At which thickness of a film with (10-10) faces does the band gap of MgTe (wurtzite) come to 2.690 eV, within 0.008 eV? Calculations with PBE, run in SIESTA, are used to find out. The geometries come from an earlier relaxation with PBEsol. Calculations are available only at 4, 7.9, 11.9 and 15.8 Å.

Starting at 11.9 Å, the result is 2.664 eV. Too low, but with only one point the direction is unclear. A second run at 7.9 Å gives 2.685 eV. That is close enough to the target of 2.690 eV, and the search stops after two runs.